### Volume per atom of TaNbC (P3m1) versus biaxial strain in the (11-20) plane: search for a target value

The aim is to find the biaxial strain in the (11-20) plane at which the volume per atom of TaNbC (P3m1) reaches 13.17 Å³, within 0.06 Å³. Calculations with PBEsol in GPAW 26.7.0 are used. Runs can be made at -3, -1.5, 0, +1.5 and +3 % and at no other settings.

The first run, at 0 %, gives 13.70 Å³. Because stretching a crystal usually gives it more volume, a value that is too high points to the next setting, −1.5 %. It gives 13.43 Å³. A linear estimate from the last two runs gives about −2.9 %. The closest setting available is −3 %, which yields 13.17 Å³. The run at −3 % gives 13.17 Å³ and meets the target of 13.17 Å³, after three runs.